## Controlling the electron affinity of NaCl (rock salt) with the thickness of a film with (110) faces: a worked exercise

Problem: at which thickness of a film with (110) faces does the electron affinity of NaCl (rock salt) reach 1.709 eV, within 0.006 eV? We answer this with calculations using MS2 in VASP 6.6.1. The crystal structures were relaxed beforehand with PBE. Runs are possible only at the settings 4, 8.1, 12.1 and 16.1 Å.

The first run is at 12.1 Å. It gives 1.643 eV.

That is too low. A single point does not show the trend. A run at 8.1 Å gives 1.705 eV. That is close enough to 1.709 eV. No further run is needed.